Calculations with PBEsol in VASP 6.6.1 were used to determine the biaxial strain in the (001) plane at which the volume per atom of Hf2TiWO8 (Pm) reaches 11.40 Å³, within 0.01 Å³. No settings other than -2.4, -1.6, -0.8 and 0 % were considered in the calculations.

The first run, at 0 %, gives 11.62 Å³. The next run used −1.6 %, which gave 11.48 Å³. This setting was chosen on the side indicated by physics, since stretching a crystal usually gives it more volume and the preceding value was too high. The target is estimated at about −2.51 % by a straight line through the two latest runs. The nearest setting that can be used is −2.4 %, and it gives 11.41 Å³. The deviation from the target is within the tolerance. The search was therefore closed.